The aim is to identify the pressure for which the band gap of CaLi2SiO4 (I-42m) equals 6.679 eV to within 0.030 eV. This is addressed by calculations with VASP 6.6.1 at the SCAN level. Structural relaxation was carried out with PBEsol before the calculations reported here. The set of settings for which runs are possible is limited to 0, 2.5, 5, 7.5 and 10 GPa.

A first run at 0 GPa gives 6.120 eV. With the first run placed at the extreme setting and its value too low, all remaining candidates lay on one side. Of these, 2.5 GPa was calculated next and yielded 6.296 eV. The straight line through the two latest values crosses the target at roughly 7.9 GPa. Accordingly, 7.5 GPa is chosen as the nearest available setting, and 6.614 eV is obtained. Since the last step was in the right direction but insufficient, the setting is moved on to 10 GPa, giving 6.760 eV. The target of 6.679 eV lies between the results for 7.5 GPa and 10 GPa, which are neighbouring settings, but neither result is within the tolerance. The closest is 7.5 GPa, with 6.614 eV. Linear interpolation between the two results reaches the target at about 8.6 GPa.